Dependence of the mean nearest-neighbour distance of Ga4As3P (Cm) on biaxial strain in the (001) plane

At which biaxial strain in the (001) plane does the mean nearest-neighbour distance of Ga4As3P (Cm) come to 2.3804 Å, within 0.0020 Å? This is determined from r2SCAN+D3(BJ) calculations carried out in GPAW. The available runs are restricted to -3, -2, -1 and 0 %, and no intermediate settings can be computed.

The search begins at −1 %, where the value is 2.3979 Å. The current value is too high. It is known that stretching a crystal usually moves its atoms apart. The search therefore moves to −2 %, which yields 2.3866 Å. A linear estimate from the last two runs gives about −2.5 %. Since −3 % is the nearest available setting, it is used next, yielding 2.3757 Å. No available setting meets the tolerance. The neighbouring settings −3 % and −2 % bracket the target of 2.3804 Å, and of these −3 % comes closest, with 2.3757 Å. Interpolating linearly between them gives an estimate of about −2.6 %.